For ZnSe (zinc blende), we search for the share of Zn replaced by Mg that yields a static permittivity of 9.0 within 0.1, running PBE calculations in VASP 6.6.1. We restrict the runs to 25, 50, 75 and 100 %, and no intermediate settings are computed.

A first run at 75 % returns 8.1.

The first value is too low, but the way up is not yet clear. A run at 25 % gives 9.9.

The linear estimate from the last two runs points to about 50 %. We run the nearest available setting, 50 %, and obtain 9.0.

This is within the tolerance of the target value, so the search ends.